Choice of biaxial strain in its plane for a target electron affinity of WTeSe (single layer)

We search for the biaxial strain in its plane that brings the electron affinity of WTeSe (single layer) to 3.359 eV, within 0.020 eV, using PBE calculations in PySCF. The underlying structures come from a prior relaxation with PBEsol. Only the settings -2.4, -1.2, 0, +1.2 and +2.4 % are accessible to the calculations.

The run at 0 % comes first and gives 3.500 eV. The result exceeds the target, but one run cannot show the direction. A second run, at −1.2 %, yields 3.413 eV. A straight line through the last two runs reaches the target at about −1.9 %. The nearest available setting, −2.4 %, gives 3.369 eV. This satisfies the target within tolerance, and the search ends.

The runs, listed in the order in which they were made:

```
strain (%),electron affinity (eV)
0,3.500
-1.2,3.413
-2.4,3.369
```